**Locating the strain along [001] under uniaxial stress at which BeS (zinc blende) attains a target mean nearest-neighbour distance**

We determine the strain along [001] under uniaxial stress at which the mean nearest-neighbour distance of BeS (zinc blende) reaches 2.080 Å within 0.001 Å, using LDA calculations in Quantum ESPRESSO. Calculations are available only at the following settings: -1.5, -0.75, 0, +0.75 and +1.5 %.

An initial run at 0 % gives 2.076 Å. The current value is too low. Since stretching a crystal usually moves its atoms apart, the next run uses +1.5 % and gives 2.081 Å. The target of 2.080 Å is thus reached within tolerance after two runs. Interpolation between runs gives exactly 2.080 Å at about +1.200 %.